I want to find the biaxial strain in the (0001) plane at which PtSb (NiAs type) has a strain normal to the plane of 2.3 %, to within 0.2 %. The runs use PBE in SIESTA 5.4.2. The calculations can be set up at -2, -1, +1 and +2 %, and at no other settings.

The run at +1 % comes out at −0.8 %.

The value so far is too low. Since a crystal that is stretched in a plane usually gets thinner across it, the next run moves to −2 %, which gives 2.3 %.

The target is reached at −2 %, where the value is 2.3 %. In total, two runs were made.